Tuning the band gap of InP (wurtzite) by strain along [11-20] under uniaxial stress

Task: find the strain along [11-20] under uniaxial stress at which InP (wurtzite) has a band gap of 1.80 eV ± 0.01 eV, using TASK in GPAW 26.7.0. Relaxation of the structures had been done earlier, with HSE06. Calculations are limited to the settings -2.4, -1.6, -0.8 and 0 %.

The first run, at 0 %, gives 1.86 eV. The first run used an end setting of the range and its result was too high, so only settings on one side remain. The next is −0.8 %, which gives 1.84 eV. From a straight line through the last two points, the target lies at about −2.40 %. At −2.4 %, the nearest available setting, the run gives 1.77 eV. A straight line through the last two runs reaches the target near −1.71 %. The nearest available setting is −1.6 %, which gives 1.80 eV. The result is close enough to 1.80 eV, and the search ends here.